## Search among indium-doped crystals for a set substitution energy

The search covers 15 indium-doped crystals, and ends when a candidate with a substitution energy of 2.427 eV, within 0.100 eV, is found. Each SevenNet-l3i5 calculation is done in SevenNet. The change in volume per atom of each candidate, known from earlier calculations, is listed below.

| candidate | crystal structure | defect | change in volume (%) |
|---|---|---|---|
| Si2Sn | Cm | In-doped, cell of 36 atoms | 0.2 |
| SiC | wurtzite | In-doped, cell of 36 atoms | 2.8 |
| ZnCdSe2 | R3m | In-doped, cell of 28 atoms | 0.0 |
| PbO2 | Pa-3 | In-doped, cell of 24 atoms | −0.4 |
| Cu2ZnSnS4 | I-4 | In-doped, cell of 32 atoms | 0.0 |
| AlCoCu | half-Heusler | In-doped, cell of 24 atoms | 1.9 |
| Sc2Ge2O7 | C2/m | In-doped, cell of 33 atoms | 2.7 |
| Nb3Ga | Pm-3n | In-doped, cell of 32 atoms | 1.0 |
| V2AlC | P6_3/mmc | In-doped, cell of 32 atoms | 1.5 |
| GeC | R3m | In-doped, cell of 30 atoms | 1.9 |
| Nb3W | Fm-3m | In-doped, cell of 32 atoms | 0.6 |
| Ti2Ag | I4/mmm | In-doped, cell of 27 atoms | 1.1 |
| CrMo3N4 | P-3m1 | In-doped, cell of 32 atoms | 2.1 |
| Zn2CdTe3 | P6_3mc | In-doped, cell of 36 atoms | 1.3 |
| SrTiO3 | cubic perovskite | In-doped, cell of 40 atoms | 2.8 |

Earlier results for indium-doped crystals show that those with a larger change in volume per atom mostly have a higher substitution energy, which guides the choice of candidate.

First, In-doped V2AlC is calculated: 0.705 eV. The value is below the target. The next candidate has a larger change in volume per atom: In-doped Sc2Ge2O7, at 2.7 %, which gives 2.775 eV. The result exceeds the target, so a crystal with a smaller change in volume per atom is needed. In-doped CrMo3N4, with 2.1 %, gives 2.390 eV. With this result the crystal sought has been found, and the search ends.